Question: at which pressure does the mean nearest-neighbour distance of HfCd4SnO8 (P2/m) reach 2.1380 Å, within 0.0010 Å? We answer this with PBE calculations in VASP. Runs are only possible at 0, 2.5, 5 and 7.5 GPa.

We start at 0 GPa. The result is 2.1532 Å. The search stands at a value that is too high. It is known that pressure usually brings the atoms closer together. Following that, the next setting is 5 GPa. It gives 2.1376 Å. This value is close enough to the target of 2.1380 Å. The search took two runs. Interpolated between the runs, the setting for exactly 2.1380 Å is about 4.87 GPa.